Using MACE-MPA-0 in MACE, the Young's modulus was calculated for one candidate at a time, to find which of 8 crystals that contain bismuth reaches 55.2 GPa, within 3.0 GPa.

Previous calculations already provide the formation energy for all candidates. They are collected in the table.

```
candidate   structure  formation energy (eV/atom)
BiSbAsPO10         P1                       -1.52
Ba2TaBiO6        C2/m                       -2.70
Y2NbBiO7         Imma                       -2.87
BiSb           P2_1/m                        0.01
Al4Bi2SbAs      P-4m2                       -0.08
AgAu3Bi4O8       Imm2                       -0.87
Cu2SnBi         P-6m2                        0.05
BiSbS2O2         Cmmm                       -0.59
```

For crystals that contain bismuth, previous calculations suggest a simple rule: where the formation energy is higher, the Young's modulus is mostly lower. The next candidate is picked accordingly.

1. A first calculation for BiSb yields a Young's modulus of 28.3 GPa.
2. The value falls short, which points to a crystal with a lower formation energy. Next is BiSbS2O2 (-0.59 eV/atom), giving 79.5 GPa.
3. A straight line through the last two results puts the target at a formation energy of about -0.31 eV/atom. Of the crystals left, Al4Bi2SbAs comes nearest (-0.08 eV/atom), and it gives 53.3 GPa.

So this is the crystal we were after, and no further candidates need checking.